At which biaxial strain in the (001) plane does the mean nearest-neighbour distance of Ge (diamond) reach 2.482 Å, to within 0.002 Å? Calculations with PBE in VASP answer this. Runs are possible only at -3.6, -2.4, -1.2 and 0 %.

Starting at 0 %, the value comes out at 2.494 Å.

So far the result is too high. It is known that stretching a crystal usually moves its atoms apart. The search therefore moves to −2.4 %, which gives 2.468 Å.

A straight line through the last two runs reaches the target at about −1.1 %. The nearest available setting, −1.2 %, gives 2.481 Å.

The result is within the tolerance. The search is complete after three runs.

Summary of every run, earliest first.

| strain (%) | mean nearest-neighbour distance (Å) |
|---|---|
| 0 | 2.494 |
| −2.4 | 2.468 |
| −1.2 | 2.481 |